**Finding the biaxial strain in the (10-10) plane at which InSe (R3m) reaches a target minimum direct gap**

This search varies the biaxial strain in the (10-10) plane for InSe (R3m) until its minimum direct gap comes within 0.005 eV of 0.292 eV. Each run uses LDA in SIESTA. The geometries are those relaxed beforehand with HSE06+D3. Runs are possible only at -2.4, -1.2, 0, +1.2 and +2.4 %.

At 0 %, the first result is 0.270 eV. The value is too low. To learn which way it moves, we run at −2.4 % as well and obtain 0.212 eV. A linear estimate places the target at about +0.9 %. Since +1.2 % is the nearest available setting, the next run uses it and gives 0.290 eV. The result is close enough to the target of 0.292 eV. The search stops here.